Question: which of 8 crystals that contain iron reaches a band gap of 0.62 eV, within 0.09 eV? Candidates are taken one by one and calculated with G0W0@PBE in VASP. These values rest on structures relaxed earlier with PBE. Each candidate's mean atomic mass is known beforehand:

```
candidate     structure  mean atomic mass (u)
NbAlFe2         Heusler                 57.89
NbFeSb     half-Heusler                 90.17
FeSe2              Pnnm                 71.26
FeP2               Pnnm                 39.26
Mg2FeH6           Fm-3m                 12.28
FeAs2              Pnnm                 68.56
Zr2Fe2AsI           R3m                 82.66
Sr2FeH6           Fm-3m                 26.35
```

In previous results for crystals that contain iron, the band gap is mostly smaller when the mean atomic mass is higher. That trend guides which candidate to try. The first candidate is NbFeSb, with a band gap of 0.29 eV. Too low, so a lower mean atomic mass is wanted next. Zr2Fe2AsI, with 82.66 u, gives 0.24 eV. Zr2Fe2AsI does not follow the rule of thumb: its result is further from the target. Other factors besides mean atomic mass play a part, so we go on. Since the value lies below the target, we take FeSe2, whose mean atomic mass is lower at 71.26 u. Its result is 0.62 eV. This crystal is the one that was looked for, so the search stops here.